The density of crystals of space group Cm that contain sulfur: a search for a set value

We look for a density of 5.4 g/cm³, within 0.1 g/cm³, among 15 crystals of space group Cm that contain sulfur. Each candidate is calculated separately. The method is PBEsol, the program VASP.

The known values of the mean atomic mass are these:

```
candidate      mean atomic mass (u)
SbAsTe2S                       96.8
Zn4Te2SeS                      78.5
ZnGaCuS3                       49.1
Co3Ni3Sn4S4                    68.3
CdCu2PbTeS3                    83.8
Sb2As2Te3S3                    87.2
MgZn3Se2S2                     55.3
Hf4TeSe2S5                     96.7
MgCd4HgSeS5                    76.2
Cr2CuTe2S2                     69.6
Y2Tl2TeS3                     101.3
Cd3Pb9Te6SeS5                 133.6
Sb4Te3SeS2                    101.3
Au2HgSnSe3S                   122.8
Zn4Te3S                        84.5
```

We choose the next candidate with a rule from earlier results. For crystals of space group Cm that contain sulfur, the density is mostly higher when the mean atomic mass is higher.

The search begins with Sb2As2Te3S3, which gives 5.6 g/cm³. The result is too high. A crystal with a lower mean atomic mass should help. We choose Zn4Te3S, at 84.5 u, and get 5.5 g/cm³. The result is close enough to 5.4 g/cm³, and the search stops here.